The target is a lattice parameter a of 5.67 Å for ZnSe (zinc blende), to within 0.02 Å. Runs with Stillinger-Weber in LAMMPS at different values of the share of Zn replaced by Cd are used to locate it. We were able to run the calculations at 0, 25, 50, 75 and 100 %, and at no other settings.

The first run, at 75 %, gives 5.96 Å. The value is above the target. Since one run alone does not indicate the direction, we try 25 %, which gives 5.76 Å. From a straight line through the latest two values, the target falls at roughly 3 %. Running the nearest setting, 0 %, gives 5.67 Å. This is within the tolerance of the target, so the search ends here.